To find the biaxial strain in the (001) plane that gives MnFePdPt (Cmmm) a density of 12.60 g/cm³ (within 0.03 g/cm³), I ran VASP with PBEsol at several settings. Keep in mind that the settings are limited to -2, -1, 0, +1 and +2 %.

At 0 %, the result was 12.42 g/cm³.
So far the value is too low. Since stretching a crystal usually lowers its density, the next setting should be -1 %. It gives 12.59 g/cm³.
This lies within the tolerance of the target. The search took two runs.